### Identification of a crystal with a specified effective electron mass among crystals of three elements

Among 13 crystals of three elements, one with an effective electron mass of 0.212 mₑ, within 0.020 mₑ, is sought. The effective electron mass is calculated for one candidate at a time at the r2SCAN+D3(BJ) level with GPAW 26.7.0. The crystal structures were not relaxed in these calculations but taken from a prior relaxation with PBE.

The following table lists the candidates together with their minimum direct gap, taken from earlier calculations.

| candidate | structure | minimum direct gap (eV) |
|---|---|---|
| Ga6As5P | Cm | 0.9 |
| BaLiBi | P-62m | 0.9 |
| GaAlP2 | P3m1 | 2.1 |
| ZnSnCl6 | R-3 | 2.2 |
| GaInP2 | P3m1 | 1.0 |
| GaBP2 | R3m | 1.4 |
| ZnGeCl6 | R-3 | 1.7 |
| BaSrF4 | P4/mmm | 7.1 |
| ZnPbCl6 | R-3 | 1.0 |
| Cs3RbF4 | Cmmm | 5.9 |
| SiGeO4 | C2 | 4.9 |
| ZnSiCl6 | R-3 | 2.7 |
| K2CuAs | Cmcm | 1.5 |

Among crystals of three elements, a larger effective electron mass has mostly been found together with a larger minimum direct gap in earlier work. The selection is guided accordingly. Calculation of the first candidate, ZnSiCl6, gives 0.564 mₑ. The result lies above the target, and the next candidate is therefore Ga6As5P, whose minimum direct gap is smaller at 0.9 eV. A value of 0.051 mₑ is obtained. A straight line through the last two results places the target at a minimum direct gap of about 1.5 eV. Of the remaining candidates, K2CuAs (1.5 eV) lies closest and gives 0.348 mₑ. As the result is too high, GaInP2 is calculated next, its minimum direct gap of 1.0 eV being smaller. It yields 0.193 mₑ. With this value, the target of 0.212 mₑ is reached, and this crystal was taken as the answer after four runs.